### Matching a wanted minimum direct gap among crystals of three elements

Which of 12 crystals of three elements has a minimum direct gap of 3.735 eV, to within 0.100 eV? We calculate the minimum direct gap with HSE06 in the unnamed code, one candidate at a time. Before these calculations, the structures were relaxed with a different method, rVV10.

The table below lists the mean atomic mass of each candidate, which is already known.

| candidate | structure | mean atomic mass (u) |
|---|---|---|
| Zn3GeO4 | R3m | 42 |
| SnSeS | Cm | 77 |
| MoTeSe | P6_3mc | 101 |
| Cr3WO12 | Pm | 33 |
| Ge2Sb2Te5 | P-3m1 | 114 |
| AlB3N4 | P-6m2 | 14 |
| WMoO6 | Pm | 47 |
| WMo3O12 | Pm | 41 |
| HgGe2Br6 | P-3m1 | 92 |
| AlB3N4 | C2/m | 14 |
| ZrSn3Se8 | P-3m1 | 90 |
| CrMoO6 | Pm | 30 |

Among crystals of three elements, a higher mean atomic mass has mostly gone together with a smaller minimum direct gap in earlier results, and this guides our choice.

The search opens with SnSeS. Its minimum direct gap is 1.530 eV. We fall short of the target, so the next candidate is AlB3N4 (P-6m2), with a lower mean atomic mass of 14 u. Its result is 3.777 eV. That is close enough to the target of 3.735 eV, so this crystal is our answer.